**Tuning the minimum optical phonon frequency of HfSiO4 (Cmmm) through the biaxial strain in the (001) plane**

Which biaxial strain in the (001) plane brings the minimum optical phonon frequency of HfSiO4 (Cmmm) to 129.17 cm⁻¹, give or take 2.00 cm⁻¹? The answer comes from PET-OMAD-S calculations in UPET. At present, the runs are limited to -3, -2, -1 and 0 %.

The first run, at 0 %, gives 141.07 cm⁻¹. A first run at the edge of the range gave a value that was too high. Because settings remain on one side only, −2 % is tried next. It gives 114.83 cm⁻¹. Following a straight line through the last two points, the target should be reached near −0.9 %. At −1 %, the closest available setting, the result is 127.94 cm⁻¹. This is within the tolerance, so the search ends here.

All runs from the description above are collected here in the order of execution.

```
strain (%)  min. optical phonon at Γ (cm⁻¹)
0                                    141.07
−2                                   114.83
−1                                   127.94
```